Among 11 crystals of space group Pbam, we look for one with a minimum direct gap of 1.93 eV within 0.10 eV, calculating candidates one at a time with r2SCAN in the unnamed plane-wave code. From earlier calculations, the candidates have the following mean nearest-neighbour distances.

| candidate | mean nearest-neighbour distance (Å) |
|---|---|
| Cd2SiO4 | 1.94 |
| Zn2SiO4 | 1.85 |
| Ca2SnO4 | 2.15 |
| Nb2Pd3Se8 | 2.48 |
| Ca2PtO4 | 2.12 |
| Nb2S5 | 2.29 |
| HfCd2O4 | 2.13 |
| Nb2Se5 | 2.42 |
| Mg2SnO4 | 2.03 |
| Pb3O4 | 2.23 |
| Cd2SnO4 | 2.13 |

Previous results for crystals of space group Pbam link a larger mean nearest-neighbour distance mostly to a smaller minimum direct gap, and the choice is based on this.

The first candidate, Nb2Se5, gives 0.33 eV. Since the result is too low, we turn to a smaller mean nearest-neighbour distance and take Ca2SnO4 (2.15 Å). It gives 3.53 eV. From the last two results, a straight line suggests a mean nearest-neighbour distance of about 2.29 Å. Nb2S5, with 2.29 Å, is nearest among the rest and gives 0.64 eV. A straight line through the last two results puts the target at a mean nearest-neighbour distance of about 2.23 Å. Of those left, Pb3O4 (2.23 Å) comes nearest and gives 1.90 eV. It is thus the crystal sought, identified after four runs.